Pressure as a control on the change in volume per atom of AlGa2Sb3 (Imm2)

I sought the pressure at which the change in volume per atom of AlGa2Sb3 (Imm2) comes to -7.029 % with a tolerance of 0.300 %, running PBE+D3(BJ) calculations in CP2K at several settings. Calculations are available only at the following settings: 1.5, 3, 4.5 and 6 GPa.

A first calculation at 1.5 GPa yields -2.625 %. I began at one end of the range of settings, and the result there was too high. All remaining candidates lie on the opposite side, so the second run uses 3 GPa. It gives -5.030 %.

A straight line through the last two runs reaches the target at about 4.2 GPa. The nearest available setting is 4.5 GPa, and there I obtain -7.106 %. The result falls within the tolerance, and three runs were enough to reach it.